At what pressure does the density of Sr2NbBiO6 (Pmm2) reach 6.40 g/cm³, within 0.05 g/cm³? Calculations with PBEsol in VASP answer this question. Calculations can be run only at the settings 0, 4, 8 and 12 GPa.

A first calculation at 12 GPa gives 6.68 g/cm³.

At this stage the value is too high. Because pressure raises the density, the search moves to 8 GPa. The result is 6.43 g/cm³. This meets the target of 6.40 g/cm³ within the tolerance. The search stops after two runs.